Identification of a crystal of prescribed mean nearest-neighbour distance among crystals of three elements

For 11 crystals of three elements, the mean nearest-neighbour distance is computed one by one with MACE-MPA-0 using MACE, until a value of 2.3251 Å within 0.0300 Å is found.

Each candidate is listed with its mean atomic mass, which is known beforehand.

\begin{tabular}{lr}
\hline
candidate & mean atomic mass (u) \\
\hline
LiGa4Fe6 (R-3m) & 56 \\
Y3TiO6 (P-62m) & 41 \\
NaMnSb (P4/nmm) & 67 \\
Sn4TeO7 (Pmm2) & 60 \\
FeCoPt2 (I-4m2) & 126 \\
ScAl3N4 (C2/m) & 23 \\
MgGeN2 (P-6m2) & 31 \\
Al8Si3C3 (Cm) & 24 \\
Ir3WO8 (R-3) & 74 \\
Ga2SbP (Pmn2\_1) & 73 \\
Co2SiGe (C2/m) & 55 \\
\hline
\end{tabular}

Among crystals of three elements, those with a higher mean atomic mass have mostly been found to have a larger mean nearest-neighbour distance as well. The choice is guided accordingly. The first candidate is Y3TiO6, and its mean nearest-neighbour distance comes out as 2.0595 Å. Too low a value calls for a higher mean atomic mass, and NaMnSb, with 67 u, is calculated next, yielding 2.9096 Å. A straight line through the last two results puts the target at a mean atomic mass of about 49 u. Of the remaining candidates, Co2SiGe comes nearest (55 u) and gives 2.3444 Å. The search is ended here, since this crystal is the one sought. It was found after three runs.